Choosing a crystal with a set maximum zone-centre phonon frequency without LO shift from a group of crystals of the CsCl type

This search looked for a crystal among 12 crystals of the CsCl type with a maximum zone-centre phonon frequency without LO shift of 119.1 cm⁻¹, within 6.0 cm⁻¹. The maximum zone-centre phonon frequency without LO shift was computed one candidate at a time, with vdW-DF-cx in SIESTA 5.4.2. Before the search began, the mean atomic mass of each candidate was known. It is given below.

| candidate | mean atomic mass (u) |
|---|---|
| ZrIn | 103.0 |
| BaIn | 126.1 |
| CoRu | 80.0 |
| LuMg | 99.6 |
| TiIn | 81.3 |
| MgSc | 34.6 |
| YHg | 144.7 |
| GaAg | 88.8 |
| LaMg | 81.6 |
| TaMo | 138.4 |
| GaCo | 64.3 |
| GaIr | 131.0 |

Earlier results showed a trend for crystals of the CsCl type: those with a higher mean atomic mass mostly had a lower maximum zone-centre phonon frequency without LO shift. This guided which candidate was tried.

First, MgSc was calculated, giving a maximum zone-centre phonon frequency without LO shift of 271.8 cm⁻¹. The value was too high. The next candidate therefore had a higher mean atomic mass: GaIr, with 131.0 u, which gave 159.7 cm⁻¹. This was too high, so a crystal with a higher mean atomic mass was chosen next: YHg, whose mean atomic mass was 144.7 u. It gave 119.7 cm⁻¹. The result was within the tolerance, so this crystal was the one looked for.